Among 10 crystals of space group Amm2 that contain phosphorus, a crystal with a shear modulus of 78.48 GPa, within 2.00 GPa, is sought. Each candidate is calculated in turn with PET-OMat-S using UPET. Values of formation energy for all candidates are available from previous calculations:

```
candidate,formation energy (eV/atom)
Fe3CoNi2P3,-0.4945
Al2GaIn5P8,-0.3422
TaNb4P5,-0.9786
Y3Sc3FeP2,-0.7169
In4SbAs2P,-0.1739
Au4SnPbP4,-0.1610
Al4SbAs2P,-0.3885
Al3BSbAs2P,-0.2383
Ga4SbAs2P,-0.2642
Mn2CrNi3P3,-0.5567
```

Among crystals of space group Amm2 that contain phosphorus, those with a higher formation energy have mostly had a lower shear modulus in earlier results, and the search uses this as a guide.

First, Au4SnPbP4 is calculated. Its shear modulus is 25.59 GPa. With the result too low, the search turns to a lower formation energy. Mn2CrNi3P3, with −0.5567 eV/atom, gives 78.74 GPa. The result agrees with the target of 78.48 GPa within the tolerance. The search ends with this crystal.